Calculations with PBEsol in GPAW were used to find the biaxial strain in the (0001) plane that brings the Fermi velocity of TiTaSi2 (R-3m) to 4.092 ×10⁵ m/s within 0.010 ×10⁵ m/s. Within this data set, the setting takes the values -3, -2, -1 and 0 % only.

Starting at 0 %, the calculation gives 4.047 ×10⁵ m/s. An end setting was used first and its value is too low. Only one side is left to search, and -2 % comes next, with 4.206 ×10⁵ m/s. A linear estimate based on the last two runs gives about -0.6 %. Of the available settings, -1 % is closest. It yields 4.096 ×10⁵ m/s. The deviation from the target of 4.092 ×10⁵ m/s is within the tolerance, and the search ends after three runs.